# Determination of the biaxial strain in the (001) plane that gives BiBrO (Pnma) the required static permittivity

The aim is to find the biaxial strain in the (001) plane at which the static permittivity of BiBrO (Pnma) reaches 30.5, within 0.3. This is determined by calculations with r2SCAN in the unnamed plane-wave code. The set of admissible settings is restricted to 0, +0.75, +1.5 and +2.25 %.

The first run, at +1.5 %, gives 28.2.

Being below the target, this result calls for a second run to show the direction of change. At +0.75 %, the value is 26.4.

A straight line through the last two runs reaches the target at about +2.46 %. The nearest available setting is +2.25 %, which gives 30.6.

This is sufficiently close to 30.5, and the search concludes at this point.

The following table records every run described above, in the order of execution.

```
strain (%)  static relative permittivity
1.5                                 28.2
0.75                                26.4
2.25                                30.6
```